Using r2SCAN in VASP 6.6.1, I looked for the biaxial strain in the (0001) plane at which the minimum direct gap of Cd4Te3Se (P3m1) equals 0.844 eV to within 0.003 eV. Only the following settings could be computed: -2, -1, 0, +1 and +2 %.

At 0 %, the result is 0.818 eV. Since the value is too low and one run cannot show the direction, I added a run at +1 %. It gives 0.837 eV. Still not there, although the trend is right. A step further, to +2 %, gives 0.850 eV. In the end no setting did the job. +1 % and +2 % are neighbours in the range, and the target of 0.844 eV lies between their results, but neither lands within the tolerance. The closer of the two is +2 %, with 0.850 eV. A straight line between them would reach the target at about +1.5 %.